Choice of biaxial strain in the (0001) plane for a required mean nearest-neighbour distance in MgZnO2 (R3m)

The mean nearest-neighbour distance of MgZnO2 (R3m) depends on the biaxial strain in the (0001) plane. Target: 1.973 Å, tolerance 0.001 Å. Each run is a rigid-ion Morse calculation in LAMMPS. Runs are possible at -1.6, -0.8, 0, +0.8 and +1.6 % only.

The first run is at 0 %. It gives 1.968 Å. The last result was too low. The next step follows because stretching a crystal usually moves its atoms apart. It is +1.6 %, which gives 1.978 Å. A linear estimate puts the target near +0.80 %. The run at +0.8 %, the nearest available, gives 1.973 Å. The target was 1.973 Å. This result is within the tolerance, so the search stops.